The task is to find the pressure at which the lattice parameter c of Ba2Zr6BCl17 (I4/m) reaches 9.787 Å, within 0.005 Å. PBEsol calculations in Quantum ESPRESSO provide the answer. We can run calculations only at 0, 0.5, 1 and 1.5 GPa.

We start at 0.5 GPa and obtain 9.826 Å. The current result is too high, and pressure usually shortens the lattice parameters. The search therefore tries 1 GPa next and obtains 9.789 Å. This meets the target: 1 GPa gives 9.789 Å, after two runs.